We search 11 crystals that contain zinc for one with a minimum direct gap of 2.46 eV, give or take 0.08 eV, running HSE06 in VASP for one candidate at a time.

Below, the table gives each candidate with its volume per atom from earlier calculations.

\begin{tabular}{lr}
\hline
candidate & volume per atom (Å³) \\
\hline
ZnSnPbSe3 (P3m1) & 32.9 \\
ZnSe (zinc blende) & 23.1 \\
ZnCuAgSiS4 (I-4) & 19.6 \\
Zn2InPN4 (I-4) & 11.6 \\
ZnSiN2 (Pna2\_1) & 10.3 \\
ZnHg2PbS4 (R3m) & 26.4 \\
ZnGeN2 (R-3m) & 9.5 \\
ZnHgS2 (R3m) & 22.8 \\
MgZn2Te3 (P3m1) & 30.5 \\
ZnSnAsP (I2\_12\_12\_1) & 24.0 \\
ZnBeSe2 (Pmc2\_1) & 19.9 \\
\hline
\end{tabular}

Within crystals that contain zinc, earlier results show that a larger volume per atom mostly means a smaller minimum direct gap. The search relies on this rule for these crystals only.

We begin the search at ZnHgS2, which yields 1.42 eV. Below target, so a smaller volume per atom is next: ZnCuAgSiS4 (19.6 Å³) gives 2.42 eV. This is the crystal we want, and the search ends.